**Screening of crystals of four elements by effective hole mass**

We search 10 crystals of four elements for an effective hole mass of 0.307 mₑ, within 0.070 mₑ, calculating one candidate at a time with vdW-DF3-opt1 in Quantum ESPRESSO.

Values of the band gap for all candidates were available from earlier calculations and are collected below.

\begin{tabular}{lr}
\hline
candidate & band gap (eV) \\
\hline
Be2SiSnP4 (I-4) & 0.80 \\
AlB2SbP2 (P3m1) & 0.37 \\
MgAg2GeSe4 (I-4) & 0.42 \\
Al2GaAg3Se6 (C2) & 0.30 \\
Ga4SiGeSe2 (I-4) & 0.58 \\
AlGaIn2O6 (P-6m2) & 1.76 \\
SrPtTeO6 (P312) & 2.03 \\
Ba3ZrSn2O9 (P-3m1) & 2.60 \\
Li2AgPSe4 (I-42m) & 1.19 \\
Ba3HfSn2O9 (P-3m1) & 2.43 \\
\hline
\end{tabular}

Since earlier results for crystals of four elements mostly pair a larger band gap with a larger effective hole mass, the candidates are chosen accordingly. The search begins with Al2GaAg3Se6. Its effective hole mass is 0.148 mₑ. Being below the target, this calls for a larger band gap. MgAg2GeSe4, at 0.42 eV, gives 0.194 mₑ. This is too low, so a crystal with a larger band gap is next: Ga4SiGeSe2, with a band gap of 0.58 eV. It gives 0.106 mₑ. Contrary to the rule of thumb, Ga4SiGeSe2 lies further from the target. The band gap alone does not decide the result, and the search goes on. Being below the target, this calls for a larger band gap. Be2SiSnP4, at 0.80 eV, gives 0.261 mₑ. The crystal matches the target value 0.307 mₑ within the tolerance, which ends the search.